### A crystal with the wanted volume per atom among crystals that contain mercury

Here is the search for a volume per atom of 22.3 Å³, within 0.3 Å³, among 10 crystals that contain mercury. Each candidate was calculated in turn with PBEsol in VASP 6.6.1. Here are the known values of the mean atomic mass for all the candidates.

```
candidate	structure	mean atomic mass (u)
Hg6Te2SeS3	P3m1	136.2
Zn3Hg2SeS4	Imm2	80.5
SrHg2	P6/mmm	162.9
Sr2HgBi2	Ibam	158.8
CdHgSb	half-Heusler	144.9
CuAgHgSnTe4	C2	125.1
Hg4Se3S	Pm	133.9
Cd3HgSe2S2	Pmm2	95.0
Cu2HgSnSe4	I-42m	95.3
ZnHg3TeSe2S	Pm	123.1
```

For crystals that contain mercury, previous results suggest that the mean atomic mass and the volume per atom mostly rise together. Candidates with a higher mean atomic mass should therefore have a larger volume per atom, and I chose on that basis.

The first candidate was ZnHg3TeSe2S, and its volume per atom came out as 27.7 Å³.

That is too high, so the next candidate needed a lower mean atomic mass: Zn3Hg2SeS4, with 80.5 u. It gave 22.2 Å³.

Since this is within the tolerance, this crystal is the answer, found after two runs.